Out of 12 crystals of space group P4/mmm, I looked for one with a density of 14.49 g/cm³, within 0.20 g/cm³. Each candidate was calculated in turn using PBE in the unnamed plane-wave code.

Below is a table of the candidates with their mean atomic mass, which is already known.

```
candidate    mean atomic mass (u)
MnInCu                      77.77
NaW3                       143.63
Sn2TeO3                     68.84
TiMoSe4                     76.62
SrAl2O2                     34.72
ScAl4As                     37.97
MgZr2N2                     46.95
SrCoN2                      43.64
CdGeS2                      62.29
Si3Bi2TeSe2                 98.47
LaSiO                       61.00
CoSi2                       38.37
```

In earlier results for crystals of space group P4/mmm, the mean atomic mass and the density mostly rise together, with a higher mean atomic mass going with a higher density, and this guided the choice.

The search started with MnInCu, giving a density of 5.67 g/cm³.

The result falls short of the target, so NaW3 was chosen for its higher mean atomic mass (143.63 u). It gives 14.35 g/cm³.

Since this is within the tolerance, the search ended here with the crystal that was being looked for, having needed two runs.